**Finding the pressure that gives Cd5Se2S3 (R3m) a target volume per atom**

Using VASP at the PBEsol level, we searched for the pressure giving Cd5Se2S3 (R3m) a volume per atom of 25.010 Å³, within 0.100 Å³. We can carry out calculations at 0, 2, 4 and 8 GPa, and at no other settings.

We started at 0 GPa, which gives 26.132 Å³. The value so far is too high. Since pressure lowers the volume per atom, the next run uses 4 GPa, which gives 24.601 Å³.

Drawing a straight line through the last two results suggests about 2.9 GPa. The nearest setting we can use is 2 GPa, giving 25.306 Å³. Neither 2 GPa nor 4 GPa gets within the tolerance of the target, although 25.010 Å³ lies between their results and the two settings are neighbours. The nearer is 2 GPa, giving 25.306 Å³. Interpolating linearly gives about 2.8 GPa.